# A target minimum direct gap among crystals of space group Pnnm

Which of 9 crystals of space group Pnnm reaches a minimum direct gap of 7.931 eV, within 0.300 eV? We answer by computing candidates in turn with G0W0@PBE in VASP. All structures had been relaxed with PBEsol before these calculations. We list the candidates together with their known mean atomic masses.

| candidate | mean atomic mass (u) |
|---|---|
| InS | 73.4 |
| SrCl2 | 52.8 |
| RuSe2 | 86.3 |
| RuP2 | 54.3 |
| OsSe2 | 116.1 |
| CaI2 | 98.0 |
| CaCl2 | 37.0 |
| OsAs2 | 113.4 |
| MgCl2 | 31.7 |

In earlier results for crystals of space group Pnnm, a higher mean atomic mass usually accompanies a smaller minimum direct gap. Candidates are chosen with this in mind.

1. The first candidate is OsSe2. Its minimum direct gap comes out as 0.569 eV.
2. The result is too low. We therefore pick a crystal with a lower mean atomic mass: SrCl2, at 52.8 u. It gives 7.929 eV.

It matches 7.931 eV within the tolerance. The search ends after two runs.